**Search over pressure for a target volume per atom in MgTi2O4 (spinel)**

Calculations with PBEsol in VASP were used to determine at which pressure the volume per atom of MgTi2O4 (spinel) comes to 10.424 Å³, within 0.030 Å³. Runs are available at 0, 2.5, 5 and 10 GPa and at no other settings, which means the setting in question can only be one of these.

At 2.5 GPa, the first value obtained is 10.560 Å³.

It is known that pressure lowers the volume per atom. With the current value too high, this pointed the search toward 10 GPa, and the run there gave 10.193 Å³.

Drawing a straight line through the two most recent points puts the target at roughly 5.3 GPa, and the run at 5 GPa, the nearest available setting, yields 10.430 Å³.

The run at 5 GPa, with 10.430 Å³, meets the target of 10.424 Å³, and the search ends after three runs.